Among 10 crystals that contain lead, a crystal with a formation energy of -1.129 eV/atom, within 0.050 eV/atom, was sought. Candidates were calculated one after another with PBE in ABINIT. Earlier calculations had already given the mean nearest-neighbour distance of every candidate. These values were as follows.

```
candidate                   mean nearest-neighbour distance (Å)
BaZr2PbO6 (Amm2)                                          2.180
Cs2SnPbBr6 (P4/mmm)                                       3.210
Pb4Te3Se (Pm-3m)                                          3.245
CsPbCl3 (cubic perovskite)                                3.109
Cs2SnPbI6 (P4/mmm)                                        3.424
HfTiPb2O6 (P4mm)                                          2.052
CsPbI3 (cubic perovskite)                                 3.471
CsPbBr3 (cubic perovskite)                                3.254
NbSnPb2O6 (Fm-3m)                                         2.207
MgPbO3 (R3c)                                              2.098
```

Among crystals that contain lead, a larger mean nearest-neighbour distance had mostly gone with a higher formation energy in earlier results, and the candidates were chosen accordingly.

BaZr2PbO6 was calculated first and gave -2.850 eV/atom.

The value lay below the target. CsPbI3, with a larger mean nearest-neighbour distance of 3.471 Å, was calculated next and gave -1.144 eV/atom.

This was the crystal that had been looked for, and the search ended.